Which of 12 crystals of space group C2/m that contain oxygen has a mean nearest-neighbour distance of 2.0173 Å, within 0.0100 Å? I calculate the mean nearest-neighbour distance one candidate at a time with PBEsol in VASP. Known values of the mean atomic mass for the candidates:

| candidate | mean atomic mass (u) |
|---|---|
| Hf5P5O2 | 90 |
| Ba2NdNbO6 | 61 |
| Y3GaCu4O8 | 45 |
| Ti2NbVO8 | 31 |
| ZnBeO2 | 27 |
| Ag2TeO3 | 65 |
| Tl2CuAuO2 | 117 |
| Hf4SnO10 | 66 |
| ZnPb2O3 | 88 |
| In4GeO8 | 51 |
| Hf2Ta3O10 | 71 |
| LiCo2AgO4 | 37 |

Earlier results for crystals of space group C2/m that contain oxygen show that those with a higher mean atomic mass mostly have a larger mean nearest-neighbour distance. I use this to guide the choice.

I start with Hf4SnO10, which gives 2.1712 Å. That is too high, so I turn to a crystal with a lower mean atomic mass: LiCo2AgO4, at 37 u. It gives 1.9954 Å. A straight line through the last two results puts the target at a mean atomic mass of about 41 u. Of those left, Y3GaCu4O8 comes nearest (45 u), and it gives 1.9020 Å. For Y3GaCu4O8, the value went the wrong way, which shows that the mean atomic mass is only part of the picture. Since the value falls short, I move to a higher mean atomic mass and choose Ag2TeO3 (65 u). The result is 2.0145 Å. This crystal fits the requirement. Search complete.